This page tracks a search through 11 films with (101) faces for a work function of 4.359 eV within 0.060 eV, with each candidate calculated separately in VASP 6.6.1 at the r2SCAN level. For each candidate, the mean nearest-neighbour distance is known from earlier work, and the table below summarises it.

| candidate | crystal structure | film | mean nearest-neighbour distance (Å) |
|---|---|---|---|
| RhPb2(101) | I4/mcm | 4.4 Å | 2.7460 |
| Hf2Ge(101) | I4/mcm | 8.2 Å | 2.7484 |
| TlNi2S2(101) | I4/mmm | 3.6 Å | 2.3241 |
| PtO(101) | P4_2/mmc | 10.7 Å | 2.0157 |
| BaIr2B2(101) | I4/mmm | 11.1 Å | 2.2457 |
| Zr2Rh(101) | I4/mcm | 8.4 Å | 2.6569 |
| NiSi(101) | P4/mmm | 10.1 Å | 2.3994 |
| BaRh2As2(101) | I4/mmm | 7.7 Å | 2.5722 |
| Al3Ru2(101) | I4/mmm | 6.0 Å | 2.4887 |
| Al2Cu(101) | I4/mcm | 7.5 Å | 2.4800 |
| TiNiSi4(101) | P4/mmm | 9.5 Å | 2.3624 |

For films with (101) faces, earlier results suggest that the mean nearest-neighbour distance and the work function mostly move in opposite directions, so those with a larger mean nearest-neighbour distance tend to have a smaller work function. This guides the choice.

1. A first calculation for Hf2Ge(101) gives a work function of 3.566 eV.
2. Below target. The next choice is NiSi(101), with a smaller mean nearest-neighbour distance of 2.3994 Å. Its result is 4.751 eV.
3. The linear estimate from the last two results is a mean nearest-neighbour distance of about 2.5148 Å, so we take Al3Ru2(101), whose mean nearest-neighbour distance of 2.4887 Å is nearest among those left. It gives 3.944 eV.
4. A linear estimate based on the last two results points to a mean nearest-neighbour distance of about 2.4428 Å. Among the candidates still open, Al2Cu(101) (2.4800 Å) is nearest, giving 4.579 eV.

The search is closed without a match. In the course of four runs, the computed results and the search rule together indicated that the crystal we want should have a mean nearest-neighbour distance between 2.4800 Å and 2.4887 Å, yet none of the candidates still left to try has a mean nearest-neighbour distance in that span. The closest we came was with Al2Cu(101), at 4.579 eV.